Calculations with PBEsol, carried out in SIESTA 5.4.2, are used to find the biaxial strain in the (010) plane that brings the mean nearest-neighbour distance of AlGa2InP4 (Pm) to 2.406 Å, within 0.001 Å. Runs exist for 0, +0.5, +1 and +1.5 % only.

A first calculation at 0 % returns 2.389 Å. It is known that stretching a crystal usually moves its atoms apart. With the current value too low, the next run uses +0.5 % and yields 2.395 Å.

The last two runs, joined by a straight line, point to roughly +1.42 %. +1.5 % is the closest setting available and yields 2.406 Å. The search is complete after three runs, since the result lies within the tolerance.